This search concerned the biaxial strain in the (0001) plane needed for NbMo2Se3S3 (P3m1) to reach a mean nearest-neighbour distance of 2.4685 Å, within 0.0008 Å. The mean nearest-neighbour distance was calculated with PBE+D3(BJ), using GPAW 26.7.0. Runs could be performed only at 0, +0.75, +1.5 and +2.25 %.

Starting at 0 %, the first result was 2.4630 Å. The result up to this point had been too low. As stretching a crystal usually moves its atoms apart, +0.75 % lay on the side that should correct this, and it gave 2.4682 Å. The result lay within the tolerance of the target, so the search for 2.4685 Å was complete after two runs.